The question here is which of 11 crystals of space group R-3m that contain selenium has a density of 7.736 g/cm³, within 0.100 g/cm³. The density was calculated with PBEsol in VASP 6.6.1, for one candidate at a time.

Before the search, the mean atomic mass of each candidate was already available. It is listed below.

| candidate | mean atomic mass (u) |
|---|---|
| Sn3Pb5Se8 | 126.49 |
| LiBiSe2 | 93.47 |
| TlBiSe2 | 142.83 |
| Sr2SeS | 71.57 |
| Bi4Se3 | 153.26 |
| SnSe2 | 92.22 |
| Bi2Te2Se | 150.43 |
| Sb2Se3 | 96.09 |
| Cd2SnSe3 | 96.74 |
| CdSe2 | 90.12 |
| Bi2Se3 | 130.97 |

The choice is guided by earlier results for crystals of space group R-3m that contain selenium: those with a higher mean atomic mass mostly also have a higher density.

1. A first calculation for Cd2SnSe3 gives 6.449 g/cm³.
2. Too low a value calls for a higher mean atomic mass. The next candidate is Sn3Pb5Se8, at 126.49 u, and it gives 7.599 g/cm³.
3. A linear estimate from the last two results places the target near a mean atomic mass of 130.03 u. The closest remaining candidate is Bi2Se3, at 130.97 u, which gives 7.721 g/cm³.

This crystal therefore meets the requirement, and no further candidates need to be calculated.